We look among 10 crystals that contain tantalum for a formation energy of −0.430 eV/atom, within 0.100 eV/atom. The formation energy is computed for a single candidate at a time, using LDA in SIESTA 5.4.2. The mean nearest-neighbour distance of every candidate is already known from earlier calculations. Here they are.

```
candidate          structure  mean nearest-neighbour distance (Å)
TaCoIrRu                Pmmm                                 2.65
KTaO3       cubic perovskite                                 2.14
TaW3Te3Se5                Pm                                 2.59
HfTa                    R-3m                                 2.99
Ta2Nb3N5                R-3m                                 2.17
Ca2YTaF12               C222                                 2.07
Ta2SiGe                 Pmmm                                 2.59
Ta2PdP3F3                 Cm                                 2.20
Ba3CaTa2O9             P-3m1                                 2.16
HfTa3Si4                  Pm                                 2.49
```

The choice follows a trend seen in earlier results for crystals that contain tantalum. In these crystals, the formation energy mostly rises with the mean nearest-neighbour distance. A larger mean nearest-neighbour distance usually means a higher formation energy. Ca2YTaF12 comes first. It gives −4.066 eV/atom. To bring the value up, we need a larger mean nearest-neighbour distance. TaCoIrRu has 2.65 Å and gives −0.422 eV/atom. That matches the target of −0.430 eV/atom. The search ends here, after two runs.